Lattice thermal conductivity at 300 K of crystals of space group R3m: search for a set value

Target: a lattice thermal conductivity at 300 K of 10.4 W/(m K) within 1.0 W/(m K). Candidates: 16 crystals of space group R3m. Calculations: PBEsol, the unnamed code, one at a time.

The transverse speed of sound of each candidate is known from earlier calculations:

| candidate | transverse speed of sound (km/s) |
|---|---|
| Ga5SbAs3P | 2.7 |
| Cd5Te2Se2S | 1.6 |
| Al5As3P2 | 3.6 |
| In5SbAs3P | 2.1 |
| Cd5TeSeS3 | 1.7 |
| Al3GaInAs5 | 2.9 |
| Ga3In2P5 | 3.1 |
| CuGeAsSe | 2.2 |
| AlGa4As2P3 | 3.3 |
| CdPb3Te2Se2 | 1.6 |
| AlGa3InAs5 | 2.7 |
| Zn5TeSeS3 | 2.5 |
| Ge11Sn3 | 2.6 |
| In7Sb3As4 | 2.0 |
| AlGa4Sb5 | 2.4 |
| AlGa2In2As5 | 2.5 |

For crystals of space group R3m, earlier results indicate that transverse speed of sound and lattice thermal conductivity at 300 K mostly rise together: a higher transverse speed of sound usually means a higher lattice thermal conductivity at 300 K. The next candidate is picked on this basis.

Starting with In7Sb3As4, the lattice thermal conductivity at 300 K comes out as 7.6 W/(m K). The result falls short of the target. Next: In5SbAs3P, whose transverse speed of sound is higher (2.1 km/s). Result: 9.8 W/(m K). The result matches the target 10.4 W/(m K), so this is the crystal looked for. The search stops after two runs.